**Selecting from crystals that contain cadmium by formation energy**

This section searches 14 crystals that contain cadmium for a formation energy of -0.2929 eV/atom, within 0.0400 eV/atom. Each candidate is calculated in turn with PBEsol in VASP.

For every candidate, the mean atomic mass is already known. It is given in the table below.

```json
[
  {"candidate": "ZnCdHgSe3", "structure": "P3m1", "mean atomic mass (u)": 102.5},
  {"candidate": "Cd2SeO", "structure": "R-3m", "mean atomic mass (u)": 79.9},
  {"candidate": "CdHg4Se5", "structure": "R3m", "mean atomic mass (u)": 131.0},
  {"candidate": "Cd6TeSe5", "structure": "P3m1", "mean atomic mass (u)": 99.7},
  {"candidate": "MgCdC2O6", "structure": "R-3", "mean atomic mass (u)": 25.7},
  {"candidate": "Cd4Te2SeS", "structure": "Pmm2", "mean atomic mass (u)": 102.0},
  {"candidate": "CdSn2PbS4", "structure": "C2/m", "mean atomic mass (u)": 85.7},
  {"candidate": "AlGaCdS4", "structure": "I-4", "mean atomic mass (u)": 48.2},
  {"candidate": "Cd5Se4S", "structure": "R3m", "mean atomic mass (u)": 91.0},
  {"candidate": "Cd4HgSe5", "structure": "R3m", "mean atomic mass (u)": 104.5},
  {"candidate": "Mg4Cd5HgTe10", "structure": "C222", "mean atomic mass (u)": 106.8},
  {"candidate": "MgCd4O5", "structure": "P6_3mc", "mean atomic mass (u)": 55.4},
  {"candidate": "CdGeN2", "structure": "R3m", "mean atomic mass (u)": 53.3},
  {"candidate": "Mg3CdTe4", "structure": "Pm", "mean atomic mass (u)": 87.0}
]
```

Among crystals that contain cadmium, a higher mean atomic mass mostly goes with a higher formation energy. The search uses this to pick candidates.

Candidate 1 is Cd2SeO, with a formation energy of -0.6321 eV/atom. Too low a value calls for a higher mean atomic mass. The next candidate is Cd6TeSe5, at 99.7 u. The result is -0.5181 eV/atom. This is below the target. The next crystal is Mg4Cd5HgTe10, whose mean atomic mass of 106.8 u is higher. It gives -0.5279 eV/atom. The value for Mg4Cd5HgTe10 moved away from the target. This shows that the mean atomic mass is only part of the picture. The search proceeds. To bring the result up, CdHg4Se5 was tried, having a higher mean atomic mass of 131.0 u. It gives -0.2703 eV/atom. The tolerance is met. The search ends after four runs.